At which strain along [11-20] under uniaxial stress does WO3 (P6/mmm) attain a transverse strain of -0.07 % (tolerance 0.01 %)? This is addressed with PBE calculations performed in VASP 6.6.1. Calculations are available only at the following settings: -1, -0.5, +0.5 and +1 %.

The first setting, -1 %, yields 0.14 %. It is known that a crystal that is stretched in one direction usually shrinks across it. As the value so far is too high, the search moves to -0.5 %, which gives 0.07 %. From a straight line through the last two runs, the target lies at about +0.50 %. The run at +0.5 %, the closest available setting, gives -0.07 %. This lies within the tolerance, and the search ends.